The target is a defect formation energy of 9.35 eV, within 0.04 eV. The candidates are 10 gallium vacancies in crystals that contain oxygen. Each is calculated in turn with MACE-MPA-0+D3(BJ) in MACE 0.3.16.

The table gives the outward shift of the neighbours for each candidate. These values come from earlier calculations.

| candidate | crystal structure | defect | mean outward shift of neighbours (Å) |
|---|---|---|---|
| GaInO3 | R-3 | Ga vacancy, cell of 39 atoms | 0.2 |
| AlGaO3 | R-3 | Ga vacancy, cell of 39 atoms | 0.1 |
| Mg2AlGa3O8 | Cm | Ga vacancy (4-fold site), cell of 27 atoms | 0.2 |
| InGaZnO4 | R3m | Ga vacancy, cell of 27 atoms | 0.2 |
| AlGa3O6 | R3 | Ga vacancy (site 2 of 3), cell of 39 atoms | 0.1 |
| AlGaCu2O4 | P2/m | Ga vacancy, cell of 31 atoms | 0.2 |
| AlGa2InO6 | R3 | Ga vacancy (site 2 of 2), cell of 39 atoms | 0.2 |
| Ga2O3 | R-3c | Ga vacancy, cell of 39 atoms | 0.1 |
| Ga4GeO8 | C2/m | Ga vacancy (6-fold site), cell of 25 atoms | 0.1 |
| ScAlGaInO6 | R3 | Ga vacancy, cell of 39 atoms | 0.2 |

Earlier results for gallium vacancies in crystals that contain oxygen show a pattern. Those with a larger outward shift of the neighbours mostly have a lower defect formation energy. This guides the choice.

1. The search begins with the Ga vacancy in ScAlGaInO6. It gives 8.72 eV.
2. The value is too low. We choose the Ga vacancy in AlGaO3, whose outward shift of the neighbours is smaller, at 0.1 Å. It returns 9.38 eV.

This matches the target of 9.35 eV. The crystal sought is found after two runs.